### Finding the biaxial strain in the (0001) plane that gives NaScO2 (R-3m) the volume per atom we want

We now use CP2K and PBE to find out at what biaxial strain in the (0001) plane the volume per atom of NaScO2 (R-3m) comes to 11.75 Å³, allowing a tolerance of 0.04 Å³. Runs are possible at -1.5, 0, +1.5 and +3 %, and at no other settings in between or beyond these.

A first run at 0 % returns 12.06 Å³. With the value currently too high, we can use the fact that stretching a crystal usually gives it more volume. This points us to -1.5 %, which gives 11.77 Å³. That falls within the tolerance, and the search is complete.